Finding a crystal with a target change in volume per atom among indium-doped crystals

Among 12 indium-doped crystals, we want one with a change in volume per atom of 2.81 %, give or take 0.20 %. The calculations use r2SCAN in the unnamed plane-wave code and treat one candidate per run.

Earlier calculations have already provided the distance to the site's neighbours of these candidates. They are listed here.

\begin{tabular}{lrrr}
\hline
candidate & crystal structure & defect & mean distance to neighbours (Å) \\
\hline
YCo2Ge2 & I4/mmm & In-doped, cell of 25 atoms & 2.5164 \\
Sn2PbSe2S & P3m1 & In-doped, cell of 24 atoms & 3.0239 \\
BaSrSi4 & P-3m1 & In-doped, cell of 24 atoms & 2.5681 \\
MgCu2SiS4 & Pmn2\_1 & In-doped, cell of 32 atoms & 2.4422 \\
MgGeN2 & Pna2\_1 & In-doped, cell of 32 atoms & 2.1078 \\
LiRh2Si2 & P4/mbm & In-doped, cell of 30 atoms & 2.7108 \\
ZnCuAgSnTe4 & I-4 & In-doped, cell of 32 atoms & 2.8102 \\
ThGa2 & I4\_1/amd & In-doped, +1.6\% biaxial strain in the (001) plane, cell of 30 atoms & 2.5569 \\
ScVO4 & I4\_1/a & In-doped, cell of 24 atoms & 2.0785 \\
Li2Ga4PtRh & R-3m & In-doped, +2\% biaxial strain in the (0001) plane, cell of 32 atoms & 2.9001 \\
Ge3Sn & R3m & In-doped, cell of 28 atoms & 2.6836 \\
CoPtO2 & R-3m & In-doped, cell of 28 atoms & 2.0894 \\
\hline
\end{tabular}

The search is guided by a trend seen in earlier results for indium-doped crystals. Those with a larger distance to the site's neighbours mostly have a smaller change in volume per atom.

1. We start with In-doped ScVO4, which gives 5.65 %.
2. The target lies below this result, so the search continues with In-doped YCo2Ge2, which has a larger distance to the site's neighbours of 2.5164 Å. It yields 2.37 %.
3. From a straight line through the last two points, the target should lie near a distance to the site's neighbours of 2.4577 Å. Among the remaining candidates, In-doped MgCu2SiS4 (2.4422 Å) is closest, and it yields 2.87 %.

Since this matches 2.81 % within the tolerance, the search ends with this crystal.